# Finding the share of Se replaced by Te that gives PbSe (rock salt) a chosen volume per atom

Calculations with PBE in VASP seek the share of Se replaced by Te at which the volume per atom of PbSe (rock salt) equals 30.250 Å³, within 0.300 Å³. Runs can be made at 0, 25, 50, 75 and 100 % only.

The search starts at 25 %. This gives 31.533 Å³. The value is too high. With only one run, the direction is unclear. A run at 50 % gives 32.916 Å³. A linear estimate from the last two runs puts the target near 2 %. The closest setting is 0 %, which gives 30.052 Å³. The value is within the tolerance of the target, so the search stopped.